For SnSe2 (CdI2 type), we search for the number of layers that yields a band gap of 0.52 eV within 0.01 eV, running LDA calculations in PySCF. All calculations start from structures that PBE+D3(BJ) had already relaxed. Runs are available at 1, 2, 3 and 4 layers and at no other settings.

We begin at 4 layers and obtain 0.41 eV. Because the opening run already sits at the end of the range and falls short of the target, the search can only continue in one direction. The next run uses 2 layers and yields 0.54 eV. The target sits between the values at 2 layers and 4 layers. The intermediate setting 3 layers gives 0.51 eV. This is within the tolerance of the target value, so the search ends.